### Finding the share of Cu replaced by Au that gives ScCuSi (P-62m) the lattice parameter c we want

Here is how I looked for the share of Cu replaced by Au that brings the lattice parameter c of ScCuSi (P-62m) to 3.9784 Å, within 0.0030 Å. All runs used PBE in VASP. For the setting itself, the options are limited to 0, 33.3, 66.7 and 100 %.

I started at 0 %, which gave 3.9521 Å.

After the first result came back too low at an end of the range, the search could only go one way. 33.3 % was next in line and returned 3.9732 Å.

Since the last step moved toward the target without reaching it, I continued to 66.7 % and got 3.9868 Å.

Neither of the adjacent settings 33.3 % and 66.7 % gets within the tolerance, although 3.9784 Å lies between what they give. The best of them is 33.3 %, with 3.9732 Å. By linear interpolation the target would be reached at about 46 %, which is not one of the available settings.